Which of 13 crystals of three elements has a band gap of 2.8 eV, within 0.2 eV? To find out, we calculate the band gap with mBJ in VASP, one candidate at a time. Before these calculations, the structures had been relaxed with another method, HSE06.

To guide the search, we can use the mean atomic mass of each candidate, which is already known and given in the table.

| candidate | mean atomic mass (u) |
|---|---|
| TaCd2N3 (C2/m) | 74.63 |
| ZrTiO4 (I-4m2) | 33.85 |
| SrSnO3 (I4/mcm) | 50.87 |
| CaSi2O5 (C2/c) | 22.03 |
| ZnSiN2 (Pna2_1) | 30.37 |
| HfSiO4 (I4_1/amd) | 45.10 |
| Mg3ZnS4 (P-43m) | 33.32 |
| LaCuO2 (R-3m) | 58.61 |
| Mg5CdO6 (P-6m2) | 27.49 |
| Ca6SeS5 (P-62m) | 39.98 |
| AgGaS2 (P3m1) | 60.43 |
| LaAuO2 (Pnnm) | 91.97 |
| MgCN2 (R-3m) | 16.08 |

Among crystals of three elements, earlier results show that the band gap is mostly smaller when the mean atomic mass is higher. This guided which candidate we tried. We begin the search with MgCN2 and obtain a band gap of 5.2 eV. The result is above the target. Following the rule of thumb, we turn to a higher mean atomic mass and try SrSnO3 (50.87 u), which gives 3.5 eV. The last two results define a straight line, which meets the target at a mean atomic mass of about 65.20 u. Of the remaining candidates, AgGaS2 with 60.43 u is nearest to this, and it gives 2.0 eV. Drawing a straight line through the last two results, we expect the target near a mean atomic mass of 55.33 u. The closest remaining candidate is LaCuO2 (58.61 u), which yields 2.8 eV. This crystal fulfils the target of 2.8 eV. It is the one we were looking for, found after four runs.